**Setting the pressure so that Si5C7 (Amm2) has the required density**

Find the pressure that brings the density of Si5C7 (Amm2) to 2.384 g/cm³ within 0.006 g/cm³. Calculations use r2SCAN+rVV10 in VASP 6.6.1. Calculations can only be run at the following settings: 0, 0.5, 1 and 1.5 GPa.

The first run, at 0 GPa, gives 2.335 g/cm³. So far the result is too low, and pressure raises the density. This points to 0.5 GPa, where we obtain 2.380 g/cm³. This is within the tolerance of the target, so the search ends here.